To find which of 13 crystals of four elements reaches a volume per atom of 13.1 Å³ within 0.6 Å³, the candidates are calculated one after another with VASP at the PBEsol level. The mean atomic mass of every candidate is already known and is listed in the following table.

<table>
<tr><th>candidate</th><th>mean atomic mass (u)</th></tr>
<tr><td>K2Be2SbAs (P-6m2)</td><td>48.8</td></tr>
<tr><td>Hf3Ge2SnC2 (Pmm2)</td><td>102.9</td></tr>
<tr><td>TaNb3As2N2 (Cm)</td><td>79.7</td></tr>
<tr><td>YAl4In3O12 (R3)</td><td>36.7</td></tr>
<tr><td>Hf3Co3Si2Ge (P-6)</td><td>93.5</td></tr>
<tr><td>LaTaP2Cl2 (R-3m)</td><td>75.5</td></tr>
<tr><td>YAl2Cu3O6 (C2/m)</td><td>35.8</td></tr>
<tr><td>SiGe2SnO8 (Cmmm)</td><td>35.0</td></tr>
<tr><td>Be2GeSnSb4 (I-4)</td><td>87.1</td></tr>
<tr><td>MgMnCdO3 (P3m1)</td><td>39.9</td></tr>
<tr><td>MgV3Cu3Pd (P4mm)</td><td>59.3</td></tr>
<tr><td>TaVAl2O8 (P2)</td><td>34.5</td></tr>
<tr><td>CoAu2PtSi4 (Pm)</td><td>95.0</td></tr>
</table>

Earlier results for crystals of four elements point to a common trend: where the mean atomic mass is higher, the volume per atom is mostly larger as well. This relation guided the choice of candidates.

Hf3Co3Si2Ge is taken as the first candidate and yields 14.2 Å³. As the result exceeds the target, the search turns to a crystal with a lower mean atomic mass, namely Be2GeSnSb4 (87.1 u), and obtains 26.3 Å³. The result for Be2GeSnSb4 has moved away from the target, contrary to the rule of thumb, so the mean atomic mass is evidently not all that matters. As the result exceeds the target, the search turns to a crystal with a lower mean atomic mass, namely TaVAl2O8 (34.5 u), and obtains 9.6 Å³. On a linear estimate from the two latest results, the target corresponds to a mean atomic mass of roughly 45.5 u, so K2Be2SbAs (48.8 u), the closest of those left, is calculated next and yields 24.8 Å³. Drawing a straight line through the two most recent results places the target at a mean atomic mass of roughly 37.8 u, which leads to YAl4In3O12 (36.7 u) and a result of 10.8 Å³. The linear estimate points to a mean atomic mass of about 38.7 u, and among the crystals still available MgMnCdO3, at 39.9 u, lies closest. It gives 13.7 Å³. The crystal thus satisfies the requirement, and the search concluded after six runs.